## Selecting from crystals that contain indium by band gap

evGW0@PBEsol calculations in VASP, one candidate at a time, are used to find which of 8 crystals that contain indium has a band gap of 1.696 eV to within 0.060 eV. The calculations used structures previously relaxed with r2SCAN.

Known mean atomic mass of each candidate:

\begin{tabular}{lrr}
\hline
candidate & structure & mean atomic mass (u) \\
\hline
YSc2InN4 & Cm & 44 \\
Sc2AlInN4 & Cm & 36 \\
Al3InN4 & P3m1 & 31 \\
Be2InCuS4 & I-42m & 41 \\
Sc2GaInN4 & Cm & 41 \\
AlGaIn2N4 & R3m & 48 \\
AlGaIn2P4 & R3m & 56 \\
Ga2InAs2P & Imm2 & 73 \\
\hline
\end{tabular}

Earlier results for crystals that contain indium show that those with a higher mean atomic mass mostly have a smaller band gap. This guides the choice of the next candidate.

1. The search starts at Ga2InAs2P, which gives a band gap of 1.292 eV.
2. Too low. AlGaIn2N4, whose mean atomic mass is 48 u, is lower in mean atomic mass and gives 1.300 eV.
3. Too low, so a crystal with a lower mean atomic mass is next: Sc2AlInN4 (mean atomic mass 36 u). It gives 2.634 eV.
4. A straight line through the last two results puts the target at a mean atomic mass of about 44 u. Nearest remaining: YSc2InN4 (44 u), which gives 2.054 eV.

After four runs, no crystal was found. The search rule and the results point to a mean atomic mass from 44 u to 48 u. No remaining candidate lies in that window. Closest so far: YSc2InN4, with 2.054 eV.